Matching a wanted shear modulus within crystals of space group P4/mmm that contain platinum

The task is to pick out, from 11 crystals of space group P4/mmm that contain platinum, one with a shear modulus of 90 GPa within 2 GPa. The candidates are calculated singly with PET-OMat-S in UPET.

For each candidate, the volume per atom is known from calculations done before. The values are:

| candidate | volume per atom (Å³) |
|---|---|
| Mn9Ni2Pt | 11.85 |
| CoNi9Pt2 | 11.68 |
| Mn5Ni2Pt3 | 13.90 |
| Sr2FePtO6 | 12.65 |
| Cu2PtW | 14.11 |
| Fe6Ni5Pt | 11.73 |
| Fe6CoPt | 12.34 |
| Fe2Ni2Pt5Si | 13.78 |
| MgTiPt2 | 15.85 |
| LuIn2Pt | 21.30 |
| Mn3Fe4Pt | 11.89 |

Among crystals of space group P4/mmm that contain platinum, a larger volume per atom has mostly gone with a lower shear modulus in earlier results, so that is our guide here.

Our first calculation, for LuIn2Pt, gives 29 GPa. Since we fell short, the next candidate is Fe2Ni2Pt5Si, whose volume per atom is smaller at 13.78 Å³. It comes out at 57 GPa. To bring the value up to the target, we chose a crystal with a smaller volume per atom, namely CoNi9Pt2 at 11.68 Å³. The result is 90 GPa. That matches the target of 90 GPa, so this crystal is our answer and the search is done.